Question: what biaxial strain in the (001) plane gives MgAuSb (half-Heusler) a minimum optical phonon frequency of 126.2 cm⁻¹, within 0.2 cm⁻¹? The runs below use PBEsol as implemented in VASP 6.6.1. The settings I can compute are limited to -2, -1, 0, +1 and +2 %.

Starting at -1 %, I get 125.7 cm⁻¹. The value falls short of the target. With only one run I cannot tell which way to go, so I try +1 %, which gives 121.0 cm⁻¹.

Wrong direction. I switch to -2 % on the other side and get 126.9 cm⁻¹. I found no setting that works. The target of 126.2 cm⁻¹ lies between the results for -2 % and -1 %, which are neighbours in the list, yet both miss the tolerance. Closest: -1 %, with 125.7 cm⁻¹. Linear interpolation puts the target near -1.4 %.